### Adjusting biaxial strain in the (0001) plane to reach a target Fermi velocity in CoNiPt2 (P3m1)

Calculations at the PBEsol level in VASP are used here to find at which biaxial strain in the (0001) plane the Fermi velocity of CoNiPt2 (P3m1) equals 3.278 ×10⁵ m/s, within 0.020 ×10⁵ m/s. For now, the runs are limited to the settings -3, -1.5, 0, +1.5 and +3 %.

The first run, at 0 %, gives 3.171 ×10⁵ m/s. As the value is below the target and the direction is not yet known, a run at -3 % follows. The result is 3.350 ×10⁵ m/s. Next, -1.5 % is chosen as the setting nearest to -1.8 %, where a straight line through the last two runs meets the target. It gives 3.271 ×10⁵ m/s. This lies within the tolerance, so the search ends here.